At what share of Be replaced by Mg is the mean nearest-neighbour distance of Be5CdTe6 (P31m) equal to 2.514 Å, within 0.010 Å? We settle this with r2SCAN calculations in the unnamed plane-wave code. Keep in mind that the runs are limited to 0, 20, 60, 80 and 100 %.

We start at 0 % and get 2.477 Å. We started at the edge of the range and landed too low. From here the search can only go one way, so we try 60 %. This gives 2.601 Å. From a linear estimate, the target should lie near 18 %. The closest setting available is 20 %, giving 2.508 Å. This lands close enough to 2.514 Å, and we stop.